Determination of the pressure at which Al2InAs2P (I-4m2) attains a target mean nearest-neighbour distance

It was to be determined at which pressure the mean nearest-neighbour distance of Al2InAs2P (I-4m2) comes to 2.4494 Å within 0.0010 Å. Calculations were performed with the unnamed code at the r2SCAN level. The accessible settings are restricted to 0, 0.5, 1 and 2 GPa, and no runs are possible at any other value.

The starting point was 0 GPa, for which 2.4599 Å was found. So far the result is too high. It is known that pressure usually brings the atoms closer together. Accordingly, 0.5 GPa is chosen as the next setting, and 2.4543 Å is obtained. A linear estimate from the two most recent runs gives about 0.94 GPa. Since 1 GPa is the nearest available setting, it was used. The result was 2.4490 Å. The target of 2.4494 Å is thus met within the tolerance, and the search is ended after three runs.